The minimum direct gap of BN (Fmm2) is to be brought to 4.498 eV, within 0.010 eV, by choosing the biaxial strain in the (010) plane. The calculations use VASP 6.6.1 with rev-vdW-DF2. Calculations can be done at -3.6, -2.4, -1.2 and 0 % and at no other setting.

At -3.6 %, the first run gives 4.768 eV.

A value that is too high at the outermost setting leaves a single direction open. The search therefore continues with -1.2 % and obtains 4.587 eV.

By a linear estimate from the last two runs, the target lies at about 0.0 %. The next run is at 0 %, the nearest available setting, and gives 4.497 eV.

This agrees with 4.498 eV to within the tolerance, and the search is complete.